We search 9 crystals that contain aluminium for a minimum direct gap of 3.907 eV, within 0.100 eV. Each candidate is calculated in turn with PBE in FLEUR. Before these calculations, the structures were relaxed with a different method, r2SCAN. For all candidates, the mean atomic mass is known in advance. It is given below.

\begin{tabular}{lrr}
\hline
candidate & structure & mean atomic mass (u) \\
\hline
ZnAl2S4 & I-4 & 35 \\
LaAlO3 & R-3c & 43 \\
Zn2Al3InO8 & R-3m & 32 \\
AlSb & zinc blende & 74 \\
AlIn2As3 & P3m1 & 80 \\
ScAl2InN4 & P4/mmm & 34 \\
ZrAl2PbO6 & I-42m & 45 \\
AlIn2SbP2 & I-4m2 & 73 \\
Al3InO6 & R3 & 29 \\
\hline
\end{tabular}

In earlier results for crystals that contain aluminium, the mean atomic mass and the minimum direct gap mostly move in opposite directions. A higher mean atomic mass thus points to a smaller minimum direct gap. This guides the choice.

The search begins with ZrAl2PbO6, which gives a minimum direct gap of 2.845 eV. Since the result is too low, Al3InO6 comes next. Its mean atomic mass of 29 u is lower. The calculation gives 3.856 eV. This meets the target of 3.907 eV, so the search ends here.